This search covers 11 sheets that contain hafnium and targets an effective electron mass of 0.328 mₑ within 0.010 mₑ. The effective electron mass is calculated for each candidate in turn, with rev-vdW-DF2 in VASP. The table below lists the minimum direct gap for every candidate, taken from earlier calculations.

\begin{tabular}{lrr}
\hline
candidate & form & minimum direct gap (eV) \\
\hline
HfSnO3 & 2 layers & 3.41 \\
HfSeS & 2 layers & 0.63 \\
HfS2 & 3 layers & 1.90 \\
Hf2Se3S & 3 layers & 0.51 \\
HfPt3Te4Se4 & single layer & 0.52 \\
HfSe2 & 2 layers & 1.39 \\
Hf3Se5S & single layer & 1.49 \\
ZrHfSn2S8 & 2 layers & 1.49 \\
Hf2SnS6 & 2 layers & 1.46 \\
HfPtSe2S2 & single layer & 0.89 \\
HfSn2SeS5 & single layer & 1.18 \\
\hline
\end{tabular}

Since earlier results for sheets that contain hafnium mostly pair a larger minimum direct gap with a larger effective electron mass, we choose candidates accordingly.

Our first calculation, for Hf3Se5S, yields 0.339 mₑ. To bring the value down, the search moves to a smaller minimum direct gap and takes Hf2SnS6 (1.46 eV), which gives 0.466 mₑ. Against expectation, Hf2SnS6 moved the result away from the target. The minimum direct gap is clearly only part of the picture, and we continue. To bring the value down, the search moves to a smaller minimum direct gap and takes HfPtSe2S2 (0.89 eV), which gives 0.415 mₑ. The result is above the target. Next is HfPt3Te4Se4, with a smaller minimum direct gap of 0.52 eV, giving 0.213 mₑ. A linear estimate from the last two points suggests a minimum direct gap near 0.73 eV. Of those left, HfSeS, at 0.63 eV, comes closest and yields 0.330 mₑ. The search ends here, since this crystal is the one that matches 0.328 mₑ.